So, for BaZrO3 (cubic perovskite): which pressure brings its density to 6.25 g/cm³, to within 0.02 g/cm³? We'll work it out with rigid-ion Morse, using LAMMPS. Keep in mind that the choices are 0, 3, 6 and 9 GPa. We can't do a run at any other setting.

Our first run is at 0 GPa, and it comes out at 6.21 g/cm³. We know that pressure raises the density. With the current value too low, the sensible next step is 6 GPa, and that gives 6.41 g/cm³. The target lies between the results at 0 GPa and 6 GPa, so we try 3 GPa, which sits between them. It gives 6.31 g/cm³. No available setting hits the target. The results for 0 GPa and 3 GPa, which are next to each other, lie on either side of 6.25 g/cm³, but both fall outside the tolerance. The closest is 0 GPa, with 6.21 g/cm³. Linear interpolation between them gives about 1.2 GPa.